## Which of the crystals that contain ruthenium has the wanted maximum zone-centre phonon frequency without LO shift

We seek, among 14 crystals that contain ruthenium, a crystal whose maximum zone-centre phonon frequency without LO shift is 355.27 cm⁻¹, to within 20.00 cm⁻¹. Candidates are calculated one after another with MACE-MPA-0 in MACE. Previous calculations supply the bulk modulus for all candidates. They are listed below.

```
candidate    structure  bulk modulus (GPa)
Co2RuMo         P4/mmm               250.3
CuRu              R-3m               211.6
Ni2Pt3Ru5         P2/m               279.4
Co2IrRuSi8        Pmmm               168.7
AlCoCuRu          P4mm               182.7
Ni3RuSi3Ge          R3               180.5
Fe5Pt2Ru          Cmmm               187.8
Hf3Ru3BiAs2         P3               173.2
Co3Ru2Si10        R-3m               173.2
NiRuGe2           P2_1               141.1
Sr2RuSnO6         C2/m               140.8
Ba2TiRuO6         Amm2               133.9
CoRu2Mo         P4/mmm               282.6
CoRu7           P4/mmm               301.3
```

Among crystals that contain ruthenium, a higher bulk modulus has in earlier results mostly gone together with a lower maximum zone-centre phonon frequency without LO shift. The search draws on this tendency.

We begin with Ba2TiRuO6, which gives 576.44 cm⁻¹.

This is too high, so a crystal with a higher bulk modulus comes next. It is CuRu, with a bulk modulus of 211.6 GPa, and it gives 208.44 cm⁻¹.

A straight line through the last two results puts the target at a bulk modulus of about 180.6 GPa. Among the remaining candidates, Ni3RuSi3Ge comes nearest with 180.5 GPa, and it gives 325.71 cm⁻¹.

This is too low, so a crystal with a lower bulk modulus comes next. It is Co2IrRuSi8, with a bulk modulus of 168.7 GPa, and it gives 361.02 cm⁻¹.

This value is close enough to the target of 355.27 cm⁻¹. The search among the crystals ends here.